## Looking for the shear strain between [100] and [010] that gives AlGaIn3P5 (Imm2) the wanted minimum direct gap

Looking for the shear strain between [100] and [010] that puts the minimum direct gap of AlGaIn3P5 (Imm2) at 0.96 eV to within 0.01 eV, using PBEsol calculations in VASP. The available settings are limited to 0, +1.8, +3.6 and +5.4 %, and the answer must be sought among these.

The first run, at 0 %, gives 1.08 eV. Since the first run already used an extreme setting and its value was too high, the search can only move one way. +3.6 % is next and gives 1.00 eV.

From a straight line through the two latest results, the target should be near +5.4 %. At +5.4 %, the closest option, the result is 0.96 eV. That matches 0.96 eV within the tolerance. Search finished.